**Finding a crystal with a chosen transverse speed of sound among crystals that contain tin**

A transverse speed of sound of 2.648 km/s, to within 0.080 km/s, is sought among 15 crystals that contain tin. Each candidate in turn is calculated with SevenNet-0 in SevenNet.

For each candidate, the mean nearest-neighbour distance is already known from previous calculations and is tabulated below.

```
candidate	structure	mean nearest-neighbour distance (Å)
SiSnPb2O6	R-3	2.03
NiAg4PdSn2	Pm	2.83
SnSe	rock salt	3.03
Sn2BiSbO7	Imma	2.15
SnO2	P3_221	1.97
Sr2NbSnO6	P4/mmm	2.22
Na8GeSnO6	P1	2.15
Ca6SnPbO2	Fm-3m	2.63
Si7Ge3Sn2	P3m1	2.43
LiInSn2O6	R3	2.08
BaGa3Sn2	P-3m1	3.02
Si2Ge3Sn	Imm2	2.47
SnPb6Se7	R-3	3.08
Hf2Sn2SeS7	Cm	2.57
In2GeSnO7	Cm	1.91
```

For crystals that contain tin, previous results indicate that the mean nearest-neighbour distance and the transverse speed of sound tend to move in opposite directions, a larger mean nearest-neighbour distance mostly accompanying a lower transverse speed of sound. The next candidate is chosen with this in mind.

Beginning with NiAg4PdSn2, the result is 1.083 km/s. Too low, so the search moves to a smaller mean nearest-neighbour distance. SnO2, at 1.97 Å, yields 1.294 km/s. The result is below the target, which points to a crystal with a smaller mean nearest-neighbour distance. In2GeSnO7, whose mean nearest-neighbour distance is 1.91 Å, gives 2.633 km/s. Being within the tolerance, this crystal satisfies the search, and no further candidates are examined.